Selecting from crystals that contain molybdenum by longitudinal speed of sound

Which of 10 crystals that contain molybdenum has a longitudinal speed of sound of 7.797 km/s, within 0.100 km/s? The longitudinal speed of sound is calculated with MACE-MPA-0 in MACE 0.3.16, one candidate at a time. The mean nearest-neighbour distance of each candidate is known from earlier calculations:

\begin{tabular}{lrr}
\hline
candidate & structure & mean nearest-neighbour distance (Å) \\
\hline
VMoP2 & Imm2 & 2.3896 \\
TaMo3N4 & P-6m2 & 2.1797 \\
MoPb2 & P6\_422 & 2.9881 \\
Co3Pd2MoSi3 & Amm2 & 2.3469 \\
TaCo2Mo & Cmmm & 2.6602 \\
MnAl2Mo3 & P4mm & 2.6145 \\
CrMoC2 & P-3m1 & 2.1050 \\
Nb2WMo2 & Fmm2 & 2.7403 \\
MoTe3O12 & P4/mmm & 1.9084 \\
Ta3Mo5 & Im-3m & 2.7824 \\
\hline
\end{tabular}

Previous results for crystals that contain molybdenum suggest a link: a larger mean nearest-neighbour distance mostly comes with a lower longitudinal speed of sound. The choice of candidates follows this.

The first calculation, for MnAl2Mo3, gives 6.070 km/s. That is too low, so the next candidate has a smaller mean nearest-neighbour distance: Co3Pd2MoSi3, with 2.3469 Å. It gives 6.079 km/s. The value lies below the target, so the next candidate needs a smaller mean nearest-neighbour distance. CrMoC2, with 2.1050 Å, gives 9.370 km/s. A straight line through the last two results puts the target at a mean nearest-neighbour distance of about 2.2206 Å. Of the remaining candidates, TaMo3N4 comes nearest, with 2.1797 Å, and gives 7.733 km/s. That settles it: this is the crystal that was looked for.